Among 15 crystals of space group P3m1 that contain phosphorus, we looked for one with a minimum direct gap of 1.83 eV, allowing 0.06 eV, and evaluated the candidates one by one with LDA in GPAW 26.7.0. The crystal structures had been relaxed beforehand with PBEsol. Below, each candidate is shown with its known mean atomic mass.

```
candidate,mean atomic mass (u)
Al5GaP6,32.54
AlB2SbP2,38.72
GaIn2P3,65.38
AlIn3P4,61.92
Ga3AsP2,57.67
Ga3As2P,65.00
Al2GaAs2P,50.75
ScGaIn2P4,58.53
AlGa2As2P,57.87
Al2InAsP2,50.94
GaAlP2,39.66
AlGa2P3,43.23
In6AsP5,76.56
Al3AsP2,36.30
GaInBP3,48.05
```

Earlier results for crystals of space group P3m1 that contain phosphorus show that those with a higher mean atomic mass mostly have a smaller minimum direct gap, which guides the choice among these candidates.

The first candidate is AlB2SbP2, whose minimum direct gap comes out as 0.64 eV. This is too low, so we turned to a crystal with a lower mean atomic mass: Al5GaP6, whose mean atomic mass is 32.54 u, gives 1.84 eV. The result falls within the tolerance, so this is the crystal the search was looking for.